**Search of films that contain aluminium for a wanted electron affinity**

Calculations with rev-vdW-DF2 in CP2K 2026.2 were used to find, among 11 films that contain aluminium, one whose electron affinity is 3.974 eV, within 0.030 eV. One candidate was calculated at a time. All structures used here had first been relaxed with PBE.

The band gap of each candidate is known from earlier calculations and is listed below.

| candidate | crystal structure | film | band gap (eV) |
|---|---|---|---|
| Al2Ga2Sb3As(11-20) | R3m | 10.8 Å | 0.623 |
| VAlC2(11-20) | P3m1 | 6.8 Å | 0.349 |
| Al2In3Sb3As2(100) | Imm2 | 8.9 Å | 0.738 |
| AlBPN(11-20) | P3m1 | 4.8 Å | 1.490 |
| Al2O3(100) | C2/m | 11.6 Å | 4.355 |
| AlIn2AsP2(010) | Imm2 | 12.4 Å | 1.124 |
| Al2InP3(100) | Cmc2_1 | 12.0 Å | 1.805 |
| AlBN2(11-20) | R3m | 4.3 Å | 0.967 |
| AlInAsP(11-20) | P3m1 | 8.2 Å | 1.439 |
| Al2GaSbAs2(11-20) | P3m1 | 6.3 Å | 0.251 |
| ScAl2InN4(11-20) | R-3m | 6.2 Å | 0.166 |

The candidates were chosen with the help of earlier results for films that contain aluminium, in which a larger band gap mostly goes together with a smaller electron affinity. First, Al2Ga2Sb3As(11-20) was calculated, with a result of 4.153 eV. To bring the result down, AlBN2(11-20) was taken next, as its band gap of 0.967 eV is larger. It gave 3.992 eV. With this value the target of 3.974 eV is reached within the tolerance, and this crystal was taken as the answer after two runs.